The search concerns CuPt (P3m1): which biaxial strain in the (0001) plane gives a density of 15.33 g/cm³, within 0.02 g/cm³? It is carried out with r2SCAN in VASP. The available settings are limited to 0, +0.75, +1.5 and +2.25 %.

At +1.5 %, the first result is 15.47 g/cm³. The value so far is too high. Since stretching a crystal usually lowers its density, +2.25 % was run next. It gave 15.34 g/cm³. The target is reached within the tolerance, and the search is stopped.